Search over biaxial strain in the (100) plane for BaSrF4 (P4/mmm). Goal: density = 4.37 g/cm³ within 0.01 g/cm³. Runs: PBE, Quantum ESPRESSO. Runs are available only at -1, 0, +1 and +2 %.

Run 1, at 0 %: 4.47 g/cm³.

+2 % was chosen next because stretching a crystal usually lowers its density and the value so far is too high. It gives 4.37 g/cm³. That meets the tolerance. No further runs needed.